## Finding a suitable mean nearest-neighbour distance among crystals of four elements

This page records a search among 9 crystals of four elements for a mean nearest-neighbour distance of 2.411 Å (tolerance 0.020 Å). Each candidate was calculated individually with PBEsol as implemented in SIESTA 5.4.2. The mean atomic mass is available for all candidates and is tabulated here.

| candidate | structure | mean atomic mass (u) |
|---|---|---|
| AlGa2InSe6 | R3 | 76 |
| Ba3Zr3In2N2 | P-4m2 | 94 |
| HfNbMo2N4 | P2/m | 65 |
| HfTi2CN2 | C2/m | 52 |
| LiPbBO4 | I-4 | 41 |
| NbCr2CN2 | P3m1 | 39 |
| AlGaInSb3 | P3m1 | 96 |
| AlIn5Sb4N2 | P3m1 | 93 |
| Al5CuWMo | P4/mmm | 60 |

For crystals of four elements, earlier results indicate that the mean nearest-neighbour distance is mostly larger where the mean atomic mass is higher. The choice of candidates follows this tendency. Starting with HfTi2CN2, the result is 2.136 Å. To raise the result, a candidate with a higher mean atomic mass is needed. HfNbMo2N4, at 65 u, gives 2.194 Å. The value lies below the target. AlGa2InSe6, whose mean atomic mass is higher at 76 u, is therefore calculated next and gives 2.565 Å. The search ends here without a match. Going by the results so far and the rule that guided the search, the wanted crystal should have a mean atomic mass between 65 u and 76 u, but none of the untried candidates falls in that range. The closest result was that of AlGa2InSe6, at 2.565 Å.